## Searching crystals that contain gallium for a target formation energy

Among 13 crystals that contain gallium, we seek one with a formation energy of -1.5079 eV/atom within 0.0500 eV/atom. The calculations use PBE+D3 as implemented in SIESTA, one candidate at a time. The table gives the volume per atom of the candidates, taken from earlier calculations.

```
candidate   structure  volume per atom (Å³)
GaInSb2          Ima2                 32.92
Ga3SbAsP         Imm2                 24.65
AlGa5N6            Cm                 11.50
GaTe           P6_3mc                 31.68
Ga2InSb2As       P3m1                 29.62
Ga2SeS          P-6m2                 23.94
AlGa5Sb6           Cm                 29.87
Ga3InSb4         Pmm2                 31.20
AlGa3Sb4        P-43m                 29.78
GaBiO3           R-3c                 12.08
AlGaInP3           Cm                 22.55
Al2Ga2SiO8       C2/m                 10.13
Ga3In2P5           C2                 22.91
```

In earlier results for crystals that contain gallium, a larger volume per atom usually accompanies a higher formation energy. Candidates are chosen with this in mind.

The first candidate is Ga2InSb2As. Its formation energy comes out as -0.1999 eV/atom. This exceeds the target. The next candidate has a smaller volume per atom. We choose GaBiO3, with 12.08 Å³, which yields -1.5091 eV/atom. The search is complete after two runs, as this crystal meets the target within the tolerance.